The target is a volume per atom of 26.33 Å³, within 0.60 Å³. There are 14 crystals of four elements to choose from. Candidates are calculated one by one, using r2SCAN in the unnamed plane-wave code.

No calculation is needed for the mean atomic mass. It is known for every candidate, as listed.

```
candidate           mean atomic mass (u)
CdHg2SeS2 (Cmc2_1)                   109
In5Sb2AsP2 (Cm)                       95
Al3GaInP5 (R3m)                       42
AlGa3As2P2 (R3m)                      56
Ga2Ag2TeSe3 (C2)                      90
AlGa2AsN2 (P3m1)                      45
CuCSN (P6_3mc)                        30
Au4SnPbP4 (Amm2)                     124
In2Cu2SnSb (P-4m2)                   100
Ba2RuBO6 (Fm-3m)                      48
In2CdSiO6 (P-6m2)                     47
Al2W2SO7 (Imm2)                       47
Ca2PH3O6 (P-62m)                      18
ScGeSbSe4 (I-4m2)                     79
```

Earlier results for crystals of four elements show a trend. Those with a higher mean atomic mass mostly have a larger volume per atom. This guides the choice.

The first calculation is for In5Sb2AsP2. It gives a volume per atom of 29.80 Å³. The value is too high. The next crystal, ScGeSbSe4, has a lower mean atomic mass: 79 u. It gives 24.88 Å³. Use a straight line through the two latest results. It suggests a mean atomic mass of about 84 u. The nearest candidate left is Ga2Ag2TeSe3, at 90 u. It gives 26.25 Å³. The value lies within the tolerance. The crystal we wanted has been found.